Exercise: the biaxial strain in the (0001) plane that gives Ta4AlC3 (P6_3/mmc) a chosen strain normal to the plane

Find the biaxial strain in the (0001) plane at which Ta4AlC3 (P6_3/mmc) has a strain normal to the plane of -1.0 %, within 0.2 %. The runs use PBEsol in the unnamed plane-wave code. We may compute the crystal at -2.4, -1.2, +1.2 and +2.4 % and at no other setting.

A first run at -2.4 % yields 1.9 %.

Because a crystal that is stretched in a plane usually gets thinner across it, a result that is too high calls for -1.2 % next. It gives 0.9 %.

Drawing a straight line through the last two points puts the target near +1.1 %. We run the nearest setting, +1.2 %, and get -0.9 %.

This is within the tolerance, and the search stops here, after three runs.